A crystal with a set maximum zone-centre phonon frequency without LO shift among crystals that contain tantalum

Goal: find among 10 crystals that contain tantalum one with a maximum zone-centre phonon frequency without LO shift of 261 cm⁻¹ within 20 cm⁻¹. Candidates are calculated one after another using PBEsol in VASP. The volume per atom of each candidate is known from earlier calculations. The table below lists them.

```
candidate,structure,volume per atom (Å³)
Ta3Cu2,P-3m1,16.3
TaNbSi4,P4/mmm,14.4
TaNbMo2,Heusler,16.3
TaMoN,R3m,12.5
HfTaN,P4/nmm,14.2
TaVMoC2,R3m,11.3
Li2TaSbO6,R-3,10.5
TaMo2,Cmcm,16.0
TaAlSn2O6,Fm-3m,11.8
ZrTa2,I4/mmm,19.2
```

Among crystals that contain tantalum, a larger volume per atom mostly goes with a lower maximum zone-centre phonon frequency without LO shift. This is known from earlier results. The search uses it to pick candidates.

The first candidate is ZrTa2. Its maximum zone-centre phonon frequency without LO shift comes out as 175 cm⁻¹. That is too low. Next comes a crystal with a smaller volume per atom: Ta3Cu2, at 16.3 Å³. It gives 219 cm⁻¹. Linear estimate from the last two results: volume per atom of about 13.5 Å³. Nearest remaining candidate: HfTaN, 14.2 Å³. Result: 528 cm⁻¹. Drawing a straight line through the last two results gives a volume per atom of about 16.0 Å³. TaMo2, at 16.0 Å³, is the nearest candidate left. Its result is 250 cm⁻¹. This crystal fits. The search is complete after four runs.